I want to find the share of Ti replaced by W at which the in-plane Young's modulus of TiTeSe (single layer) reaches 110.77 N/m, within 4.00 N/m, using PBEsol calculations in the unnamed plane-wave code. I can only run the calculations at 0, 33.3, 66.7 and 100 %.

The first run, at 0 %, gives 33.11 N/m. My starting point was already at the end of the range, and the result there was too low. That leaves only one direction to go, so the next run was 33.3 %, which gave 59.15 N/m. By a straight line through the last two results, the target lies at about 99 %. I ran the nearest setting, 100 %, and got 110.81 N/m. This is within tolerance, so the search ends after three runs.

Here are all the runs described above, in the order I made them.

```
share replaced (%)  in-plane Young's modulus (N/m)
0                                            33.11
33.3                                         59.15
100                                         110.81
```